Calculations with VASP at the PBEsol level are used to find the pressure at which PdTe2 (CdI2 type) has a lattice parameter c of 5.03 Å ± 0.01 Å. No runs are provided outside the set 0, 1.5, 3 and 6 GPa.

The search starts at 0 GPa, which gives 5.09 Å. The current value is too high. Since pressure usually shortens the lattice parameters, the next setting is 1.5 GPa, which gives 5.03 Å. The result matches 5.03 Å within the tolerance. The search ends after two runs.